Here we search for the strain along [100] under uniaxial stress that gives GeO2 (rutile) a volume per atom of 9.47 Å³, within 0.01 Å³. Each run is a calculation with rigid-ion Morse in LAMMPS. One practical point before we go on: calculations can be done only at -0.8, 0, +0.8 and +1.6 %.

Our first run is at 0 %. It gives 9.40 Å³.

So far the value is too low. Here some physics helps: stretching a crystal usually gives it more volume. Following that, we try +0.8 % and get 9.44 Å³.

A straight line through the last two runs reaches the target at about +1.40 %. The nearest setting available is +1.6 %, and it gives 9.47 Å³.

This result is within the tolerance, and we are done after three runs.

Here are all the runs from this walkthrough, shown in the order we ran them.

```
strain (%),volume per atom (Å³)
0,9.40
0.8,9.44
1.6,9.47
```